The question is what biaxial strain in the (0001) plane brings the volume per atom of KZnP (P6_3/mmc) to 23.72 Å³, give or take 0.06 Å³. It is settled by PET-OMat-S+D3(BJ) calculations in UPET. Calculations are limited to -1, 0, +1 and +2 %.

The first run, at −1 %, gives 23.36 Å³. So far the result is too low. It is known that stretching a crystal usually gives it more volume. The search therefore moves to +1 %, which gives 24.14 Å³. A straight line through the two latest points meets the target at roughly −0.1 %. Next is 0 %, the nearest available, giving 23.75 Å³. This lies close enough to the target of 23.72 Å³, and the search stops after three runs.